# Finding the biaxial strain in the (0001) plane that gives GaInTeSe (R3m) the right volume per atom

The aim here is to find the biaxial strain in the (0001) plane at which the volume per atom of GaInTeSe (R3m) reaches 27.7 Å³, within 0.1 Å³. Calculations with LDA in CP2K 2026.2 provide the answer. Runs are available at -3, -1.5, 0, +1.5 and +3 % and at no other settings.

A first calculation at +1.5 % yields 29.2 Å³.

It is known that stretching a crystal usually gives it more volume. Since the value found so far is too high, the search shifts accordingly to 0 %, where the result is 28.7 Å³.

On a linear estimate, the target lies at about -3.0 %. The nearest setting that can be used is -3 %, and it gives 27.7 Å³.

At -3 %, with 27.7 Å³, the target is reached after three runs.